Which of the 8 crystals that contain tin has an effective electron mass of 0.402 mₑ, to within 0.020 mₑ? The effective electron mass is calculated for one candidate at a time with vdW-DF-cx in SIESTA 5.4.2. Structural relaxation was carried out separately, using r2SCAN, before the properties were calculated. Each candidate's band gap has already been calculated. The values are summarised in the table below.

```json
[
  {"candidate": "ZnSnO3", "structure": "R32", "band gap (eV)": 1.22},
  {"candidate": "Sr2ZrSnO6", "structure": "I4/m", "band gap (eV)": 3.97},
  {"candidate": "Ge3SnO7", "structure": "C2", "band gap (eV)": 1.41},
  {"candidate": "BaHfSnPbO6", "structure": "P4mm", "band gap (eV)": 2.27},
  {"candidate": "CdSnO3", "structure": "R32", "band gap (eV)": 0.44},
  {"candidate": "SnSiO4", "structure": "P2", "band gap (eV)": 2.74},
  {"candidate": "BaHfSnPbO6", "structure": "P4/mmm", "band gap (eV)": 1.83},
  {"candidate": "MgSnO3", "structure": "R32", "band gap (eV)": 2.31}
]
```

Earlier results for crystals that contain tin show that those with a larger band gap mostly have a larger effective electron mass, and this guides the choice of the next candidate.

For the first candidate, ZnSnO3, the result is 0.186 mₑ. Too low. The next choice is BaHfSnPbO6 (P4/mmm), whose band gap of 1.83 eV is larger, and it yields 0.403 mₑ. That matches the target within the tolerance, and the search stops.